The biaxial strain in the (100) plane at which the in-plane stress of Bi2Sb4Te7Se2 (Cm) attains −1.4 GPa, to within 0.2 GPa, is to be determined. For this purpose, calculations are carried out with PET-MAD-S 1.6+D3(BJ) using UPET. The settings open to calculation are restricted to -3, -1.5, +1.5 and +3 %.

A first calculation is made at +1.5 %, giving 0.8 GPa. Because the current result is too high and more stretching needs more tensile stress, the search proceeds to −3 %. The value found there is −2.1 GPa. If the last two runs are joined by a straight line, the target is reached at about −1.9 %. The nearest setting that can be used is −1.5 %, where the value is −1.0 GPa. No setting meets the tolerance. The settings −3 % and −1.5 % are neighbours, and their results enclose the target of −1.4 GPa without either coming close enough. Of the two, −1.5 % comes closest, giving −1.0 GPa. Interpolating linearly between them, the target would be reached at about −2.0 %.

The runs described above are listed in the table below in the order in which they were carried out.

```
strain (%)	in-plane stress (GPa)
1.5	0.8
-3	-2.1
-1.5	-1.0
```